**Screening of crystals that contain molybdenum for a target formation energy**

Which of 14 crystals that contain molybdenum has a formation energy of -0.4408 eV/atom, within 0.0300 eV/atom, is determined by calculating the formation energy for one candidate at a time with PBE+D3(BJ) in the unnamed plane-wave code. The volume per atom of each candidate is known from earlier calculations and is listed below.

\begin{tabular}{lrr}
\hline
candidate & structure & volume per atom (Å³) \\
\hline
ZrW2MoTe8 & Pm & 25.0 \\
NbMoSe2S2 & Cm & 18.8 \\
Ta2Mo2TeSe7 & P3m1 & 21.1 \\
Ta2Mo2O11 & R-3m & 15.7 \\
ReMoSe4 & P-6m2 & 19.4 \\
TaMo2SnSe3S5 & P3m1 & 19.7 \\
WMoTe4 & Pmn2\_1 & 24.5 \\
Nb3MoSeS7 & P3m1 & 18.7 \\
WMoSeS3 & P3m1 & 17.9 \\
Mo3TeSeS4 & Cm & 18.9 \\
TaMo3S8 & Pmm2 & 17.6 \\
Mo2TeS3 & Pmn2\_1 & 19.0 \\
MoTeSe & P2\_1/m & 22.4 \\
PtMoS4 & P2/m & 17.9 \\
\hline
\end{tabular}

Earlier results for crystals that contain molybdenum show that those with a larger volume per atom mostly have a higher formation energy. For crystals that contain molybdenum, this is used to guide the choice. The formation energy of TaMo2SnSe3S5, taken first, comes out as -0.6713 eV/atom. As the last value lies below the target, Ta2Mo2TeSe7, with a larger volume per atom of 21.1 Å³, follows. It yields -0.6790 eV/atom. Contrary to the rule of thumb, the value for Ta2Mo2TeSe7 lies further from the target. The volume per atom is therefore not the only factor, and the search goes on. A larger volume per atom is sought because the last value is too low. The candidate MoTeSe (22.4 Å³) is taken and gives -0.4437 eV/atom. The target of -0.4408 eV/atom is met, so this is the crystal that was looked for.